Which of 14 crystals that contain chromium has a density of 11.33 g/cm³, within 0.20 g/cm³? The density is calculated with SevenNet-0 in SevenNet 0.13.0, one candidate at a time.

As a guide, the following table gives the mean atomic mass of each crystal, already known.

```
candidate,structure,mean atomic mass (u)
LaCrO3,R-3c,47.8
YCrO3,R-3c,37.8
ZrCrCN,R3m,42.3
CrN,WC type,33.0
CrFeRh2,I4/mmm,78.4
NbCrC2,R-3m,42.2
CrCo5,Amm2,57.8
TaCrN2,P4/mmm,65.2
VCrB2,P-1,31.1
Cr3Pt,Pm-3n,87.8
CrMoC2,R-3m,43.0
V3Cr5,P4/mmm,51.6
CrMo2SiN4,P-6m2,41.0
Cr5W2,C2/m,89.7
```

The choice of candidates is guided by a trend seen in earlier results for crystals that contain chromium, in which a higher mean atomic mass is mostly accompanied by a higher density.

Calculated first, CrFeRh2 has a density of 9.86 g/cm³.

The result falls short of the target, and the search turns to a higher mean atomic mass. The choice is Cr5W2, at 89.7 u, which yields 11.40 g/cm³.

This crystal is therefore the one sought, and the search ends here.